From a set of 11 crystals that contain magnesium, a crystal with a minimum optical phonon frequency of 66.9 cm⁻¹, allowing a deviation of 7.0 cm⁻¹, is to be found. Each candidate is calculated individually in the unnamed code at the r2SCAN level. Below, each candidate is listed with its bulk modulus from earlier calculations.

| candidate | structure | bulk modulus (GPa) |
|---|---|---|
| Mg2SnSe3 | Immm | 60 |
| Mg3Bi2 | P-3m1 | 41 |
| Mg3As2 | P-3m1 | 59 |
| LaMg2Ge2 | P-3m1 | 58 |
| MgSiN2 | P3m1 | 164 |
| Mg2SiSnN4 | I-4 | 158 |
| MgZn2Te3 | P3m1 | 45 |
| MgZnSn2O6 | R3 | 164 |
| Mg2Ni3B | R-3m | 152 |
| MgZn | Pmma | 58 |
| Na4MgTe2Cl2 | I4/mmm | 29 |

Candidates are selected using a trend found in earlier results for crystals that contain magnesium: those with a higher bulk modulus mostly have a higher minimum optical phonon frequency.

1. For Na4MgTe2Cl2, the first candidate, the calculated minimum optical phonon frequency is 45.8 cm⁻¹.
2. This result is below the target, so a crystal with a higher bulk modulus is taken next: MgZn2Te3, whose bulk modulus is 45 GPa. It gives 37.2 cm⁻¹.
3. The calculation of MgZn2Te3 does not follow the rule of thumb, as the result moved away from the target. Other factors besides the bulk modulus are thus involved, and the search continues. A higher bulk modulus is sought in the next candidate because the last result lies below the target. This leads to Mg2SnSe3, with 60 GPa, which gives 63.0 cm⁻¹.

For Mg2SnSe3, the calculated value of 63.0 cm⁻¹ is sufficiently close to the target, so no further candidates are needed.